Goal: among 8 crystals of two elements, find one with a density of 4.78 g/cm³ within 0.20 g/cm³. Each candidate is calculated in turn with PBE using VASP 6.6.1.

Known values of mean atomic mass for the candidates are as follows.

| candidate | structure | mean atomic mass (u) |
|---|---|---|
| Mg3As2 | Ia-3 | 44.55 |
| MgAu | NiAs type | 110.64 |
| TiO2 | P4_2/nmc | 26.62 |
| LaAl2 | I4_1/amd | 64.29 |
| MgO | wurtzite | 20.15 |
| TiMo | Imma | 71.91 |
| Si5Sn | P3m1 | 43.19 |
| FePd | R-3m | 81.13 |

Earlier results for crystals of two elements show that those with a higher mean atomic mass mostly have a higher density. This guides the choice.

A first calculation, for TiMo, returns 7.43 g/cm³. That is too high, so a crystal with a lower mean atomic mass is next: Si5Sn, whose mean atomic mass is 43.19 u. It gives 3.15 g/cm³. Drawing a straight line through the last two points suggests a mean atomic mass of roughly 54.13 u, so Mg3As2 (44.55 u) is next. It gives 3.06 g/cm³. Contrary to the rule of thumb, Mg3As2 takes the result away from the target, showing that mean atomic mass is not the whole story. Searching continues. Since the result falls short of the target, LaAl2 follows, with a higher mean atomic mass of 64.29 u, and yields 4.74 g/cm³. This is the crystal that was looked for. It meets 4.78 g/cm³, and the search needed four runs.